# Screening crystals of space group P-6m2 for a wanted density of states near the Fermi level

Which of 13 crystals of space group P-6m2 has a density of states near the Fermi level of 0.69 states/eV per atom, within 0.02 states/eV per atom? To answer this, candidates are calculated one after another with SCAN in VASP 6.6.1. All structures used here had first been relaxed with r2SCAN. The following table gives the known mean atomic mass of each candidate.

| candidate | mean atomic mass (u) |
|---|---|
| InNi4Bi | 93.10 |
| ZrMoN2 | 53.80 |
| Al2CdSnO6 | 38.11 |
| Ta2NbWC4 | 85.84 |
| TaRh6Mo | 111.80 |
| Ga2CdSnO6 | 46.66 |
| TiAl6Co | 33.59 |
| Ta2Nb2VN5 | 66.87 |
| NbMoN2 | 54.22 |
| TiCo6Mo | 62.18 |
| Zr2Ta2VN5 | 66.53 |
| In2CdSnO6 | 55.68 |
| Zn3TlAs2P | 83.05 |

The next candidate was chosen using a trend from earlier results for crystals of space group P-6m2: a higher mean atomic mass mostly goes with a higher density of states near the Fermi level.

We start with Ta2NbWC4, which gives a density of states near the Fermi level of 0.62 states/eV per atom.

This is too low, so a crystal with a higher mean atomic mass is next: InNi4Bi, whose mean atomic mass is 93.10 u. It gives 0.70 states/eV per atom.

The result matches the target of 0.69 states/eV per atom within the tolerance, so this crystal is the one sought.